Which of 12 crystals of space group R3m that contain selenium has an elastic constant C13 of 29.5 GPa, within 0.9 GPa? Calculations with Stillinger-Weber in LAMMPS 22 Jul 2025, one candidate at a time, can find out. Earlier calculations already give the volume per atom of each candidate, as the table shows.

```
candidate,volume per atom (Å³)
Zn5Te2SeS2,23.93
Hg2SeS,26.57
Zn2Hg2TeSe2S,25.79
Zn8TeSe7,23.59
Cd3Hg2Se3S2,26.65
Cd4Hg4TeSe4S3,27.50
Cd4HgSe2S3,26.02
Hg5Te2Se2S,29.55
Hg5Se4S,27.50
Cd5Te2Se2S,29.46
ZnCd3Te3Se,30.88
Zn5Te2Se2S,24.58
```

Earlier results for crystals of space group R3m that contain selenium show that those with a larger volume per atom mostly have a lower elastic constant C13, which helps guide the choice. First up is Hg5Te2Se2S, with a result of 36.1 GPa. Too high, then. Next is ZnCd3Te3Se, whose volume per atom of 30.88 Å³ is larger, and it yields 29.9 GPa. This is the crystal the search was looking for, found after two runs.